In this example we search among 9 sheets that contain sulfur. The goal is an ionisation energy of 6.536 eV, within 0.050 eV. We run PBE calculations in PySCF 2.15.1, one candidate after another. Keep in mind how the structures were prepared. They were relaxed earlier with PBE+D3(BJ).

Here is a table of the band gap for all candidates. The values come from earlier calculations.

```
candidate,form,band gap (eV)
WSeS,4 layers,0.86
MoS2,4 layers,0.94
HfS2,3 layers,1.23
WS2,"parallel, S over S",1.66
Hf3SeS5,single layer,1.20
In2SeS,4 layers,0.84
PtS2,2 layers,0.82
SnS2,single layer,1.56
WMoS4,single layer,1.81
```

For sheets that contain sulfur, a larger band gap mostly goes with a higher ionisation energy. Earlier results show this. It helps us pick the next candidate.

We start with In2SeS. The calculation gives 5.623 eV.

The value lies below the target. The next candidate should have a larger band gap. HfS2 has 1.23 eV, and it gives 6.537 eV.

That is a match. The crystal meets the target of 6.536 eV, and the search ends after two runs.